This part of the report searches for the strain along [100] under uniaxial stress that gives ZrTiN2 (C2/m) a mean nearest-neighbour distance of 2.1530 Å, within 0.0004 Å, based on calculations with r2SCAN in VASP. Only the settings -4.5, -3, -1.5 and 0 % were available for the runs.

Starting at 0 %, the calculation returns 2.1609 Å. Physics gives a clear hint here: stretching a crystal usually moves its atoms apart. With the value too high, the next setting to try was −1.5 %, and it produced 2.1582 Å. According to a straight line through the last two points, the target lies at about −4.4 %. The nearest setting that can be used is −4.5 %, which gives 2.1529 Å. That is within the tolerance, so this run concluded the search.